## Worked example: choosing from crystals with the zinc-blende structure by maximum zone-centre phonon frequency without LO shift

Worked exercise: from a list of 10 crystals with the zinc-blende structure, identify one with a maximum zone-centre phonon frequency without LO shift of 334 cm⁻¹, give or take 7 cm⁻¹. The calculations use SevenNet-0 in SevenNet and are done one by one. The following table lists the bulk modulus of the candidates, as found in earlier calculations.

```
candidate,bulk modulus (GPa)
HfN,183.20
InSb,37.79
GaAs,58.39
InBi,32.84
InP,58.41
InN,115.74
GaP,71.13
GaSb,41.23
InAs,40.18
GeSn,41.19
```

Previous results for crystals with the zinc-blende structure suggest that a higher bulk modulus generally accompanies a higher maximum zone-centre phonon frequency without LO shift. The choice of candidate is guided by this.

1. For the first candidate, InN, we obtain a maximum zone-centre phonon frequency without LO shift of 406 cm⁻¹.
2. Since the value is too high, we choose InP, with a lower bulk modulus of 58.41 GPa, and obtain 274 cm⁻¹.
3. The straight line through the last pair of results reaches the target at a bulk modulus of about 84.47 GPa. We therefore take GaP, whose bulk modulus is 71.13 GPa, and find 287 cm⁻¹.

The search closes without a result. Both the rule used to choose candidates and the values computed so far point to a bulk modulus in the interval from 71.13 GPa to 115.74 GPa, and no candidate left untested lies in it. Of the crystals examined, GaP came closest, at 287 cm⁻¹.